This entry searches 11 crystals of space group P4/mmm for a formation energy of −0.54 eV/atom within 0.10 eV/atom. Each candidate is calculated in turn with r2SCAN in VASP 6.6.1. Earlier calculations give the mean nearest-neighbour distance of each candidate, listed below.

```
candidate,mean nearest-neighbour distance (Å)
Ba2TaAsO6,2.18
In6Pd,2.92
TaPb2BiO6,2.22
CaIn2Sn,3.29
Ca2ZrTaO6,2.18
Mn4Ga5Ni,2.61
YMg2SbC,2.46
TiIn,2.98
Y2Ga8Co,2.73
BaPbO2,2.68
Al3Co,2.52
```

Among crystals of space group P4/mmm, a larger mean nearest-neighbour distance has mostly gone with a higher formation energy in earlier results. The choice of the next candidate relies on this, within crystals of space group P4/mmm only.

First candidate: Al3Co, giving −0.24 eV/atom. Above target, so a smaller mean nearest-neighbour distance is needed. YMg2SbC, at 2.46 Å, gives −0.56 eV/atom. This matches the target of −0.54 eV/atom within the tolerance, so the crystal is the one looked for.